Question: at which strain along [100] under uniaxial stress does the Fermi velocity of TaAlRu2 (P4/mmm) reach 4.09 ×10⁵ m/s, within 0.03 ×10⁵ m/s? We answer this with PBE calculations in Quantum ESPRESSO. The list of possible settings is fixed: -1.5, -0.75, 0, +0.75 and +1.5 %. Runs at other settings are not possible.

Starting point: 0 %. This gives 4.52 ×10⁵ m/s. We are above the target. With one point the direction is unclear, so the next run is at -0.75 %. It yields 4.63 ×10⁵ m/s. The direction was wrong. The next run is at +0.75 %, on the other side, and it gives 4.33 ×10⁵ m/s. Drawing a straight line through the last two results gives about +1.95 %. The next run is at +1.5 %, the nearest option. The result is 4.08 ×10⁵ m/s. This value is close enough to the target of 4.09 ×10⁵ m/s. The search took four runs.